At which pressure does the density of Li2TaNbO6 (R3) reach 6.509 g/cm³, within 0.010 g/cm³? You answer this with LDA calculations in SIESTA 5.4.2. For this task, you pick your runs from 0, 1.5, 3, 4.5 and 6 GPa and from nothing else.

Run one uses 0 GPa and returns 6.240 g/cm³. So far the result is too low. We know that pressure raises the density. This tells us which side to search, and the next run uses 1.5 GPa, which gives 6.309 g/cm³. A straight line through the two latest points meets the target at roughly 5.8 GPa. At 6 GPa, the nearest setting, the result is 6.505 g/cm³. The value is within the tolerance, and the search ends after three runs.